We have 13 crystals that contain bismuth and want one whose shear modulus is 53 GPa, plus or minus 2 GPa. One candidate at a time, we calculate it with SevenNet-l3i5 in SevenNet. We can start from what earlier calculations tell us, namely the formation energy of each candidate:

| candidate | structure | formation energy (eV/atom) |
|---|---|---|
| Rb2Pb3Bi | R-3m | -0.2307 |
| BaVBi2 | I4/mmm | -0.3533 |
| NbBiO4 | Cmmm | -1.9274 |
| LaScAlBiO6 | R3 | -2.6228 |
| Ba2Bi2Se3O2 | C2/m | -1.5163 |
| Ti6BiSb | P-6m2 | -0.2574 |
| Bi8Te3SeO8 | C2/m | -0.9249 |
| YCd4BiO4 | P4/mmm | -1.2197 |
| Ba6GaBiO2 | P4/mmm | -1.3792 |
| V4Fe4BiAs3 | P-43m | -0.2069 |
| Tl3BiSe3 | R3m | -0.3646 |
| AlInBiAs | R3m | -0.0990 |
| Sr2AlBiO6 | P4/mmm | -2.1631 |

For crystals that contain bismuth, the formation energy and the shear modulus have mostly moved in opposite directions in earlier results: a higher formation energy, a lower shear modulus. That tells us where to look next.

Let's begin with Rb2Pb3Bi. Its shear modulus is 7 GPa. We're under the target, so the next candidate should have a lower formation energy. NbBiO4 has -1.9274 eV/atom, and it comes out at 53 GPa. This is close enough to the target of 53 GPa, so the search can stop with this crystal.